Setting the density of TiCu (WC type) by adjusting the biaxial strain in the (0001) plane

At which biaxial strain in the (0001) plane does TiCu (WC type) attain a density of 6.42 g/cm³ within 0.01 g/cm³? I address this question with MACE-MPA-0 in MACE 0.3.16. The settings available to me were -2.4, -1.6, -0.8 and 0 %, and I have no results in between.

A first calculation at -1.6 % results in 6.48 g/cm³. At this point my result was too high. It is known that stretching a crystal usually lowers its density, so the next setting I chose was 0 %, and it yielded 6.36 g/cm³. Drawing a straight line through the two most recent results, I place the target at about -0.80 %. The calculation at -0.8 %, the closest setting available, yields 6.42 g/cm³. This is close enough to 6.42 g/cm³ to meet the tolerance, and I stopped there.